We have 13 crystals that contain carbon and want the one whose elastic constant C33 is 159.3 GPa, give or take 20.0 GPa. Using PET-OMat-S in UPET 0.3.1, we compute the elastic constant C33 candidate by candidate. For reference, these are the formation energies of the candidates from earlier calculations.

```
candidate   structure  formation energy (eV/atom)
Zr4As4C        I4/mmm                       −0.44
Si5C             P3m1                        0.25
NbV4MoC6        P-6m2                       −0.19
Ta3Nb5C8         P3m1                       −0.17
Zr2Si4Ge5C       P3m1                        0.27
Si3Sn2C          P3m1                        0.36
HfTa2C3        I4/mmm                       −0.78
Hf3W3CN5         P3m1                       −0.80
Zr2W2C3           R3m                       −0.49
W3P2C             R32                       −0.13
V6AlSiC4        P-6m2                       −0.55
NaAgB2C2        P-3m1                        0.16
TiGeC2         P6_3mc                        0.20
```

Among crystals that contain carbon, a higher formation energy mostly goes with a lower elastic constant C33, according to earlier results. That helps us pick the next candidate. First up is HfTa2C3, with an elastic constant C33 of 617.7 GPa. Since the result is above the target, we pick NaAgB2C2, with a higher formation energy of 0.16 eV/atom. Result: 185.6 GPa. The last two results, joined by a straight line, suggest a formation energy of about 0.22 eV/atom. Nearest among the rest is TiGeC2 with 0.20 eV/atom, and it comes out at 289.3 GPa. For TiGeC2, the value went the wrong way despite the rule of thumb. Clearly the formation energy does not decide everything, and the search continues. Since the result is above the target, we pick Si3Sn2C, with a higher formation energy of 0.36 eV/atom. Result: 160.0 GPa. This is the crystal we were looking for, found after four runs.